The question was which of 15 crystals of space group Ama2 that contain sulfur had a mean nearest-neighbour distance of 2.47 Å, within 0.01 Å. We calculated the mean nearest-neighbour distance one candidate at a time, with PET-MAD-S 1.6 in UPET. Each candidate came with a known mean atomic mass, shown below.

```
candidate     mean atomic mass (u)
GaInCdS4                        61
Cu2ZnSnS4                       55
Ca2SnS4                         47
ZnCu2PbS4                       66
Mg2AlAgS4                       39
ZnGa2S4                         48
AlGaAg2S4                       55
In2CdS4                         67
Ba2SnS4                         75
CdAg2SnSe2S2                    84
ZnCu2GeS4                       49
Ga2CdS4                         54
SnPb2S4                         94
Ag2GePbS4                       78
Sr2SnS4                         60
```

For crystals of space group Ama2 that contain sulfur, earlier data linked mean atomic mass and mean nearest-neighbour distance. A higher mean atomic mass mostly came with a larger mean nearest-neighbour distance. That guided which candidate we tried.

We started with Mg2AlAgS4. It gave 2.33 Å.

Too low. The next candidate needed a higher mean atomic mass. Cu2ZnSnS4 had 55 u and gave 2.30 Å.

The value for Cu2ZnSnS4 went the wrong way. Mean atomic mass did not explain everything. We kept searching. To raise the result, we chose Ba2SnS4, whose mean atomic mass is higher (75 u). This gives 2.59 Å.

A linear estimate placed the target at a mean atomic mass of about 67 u. Among the remaining crystals, In2CdS4 was closest at 67 u. It came out at 2.47 Å.

This was the one. It met the target of 2.47 Å, and the search ended after four runs.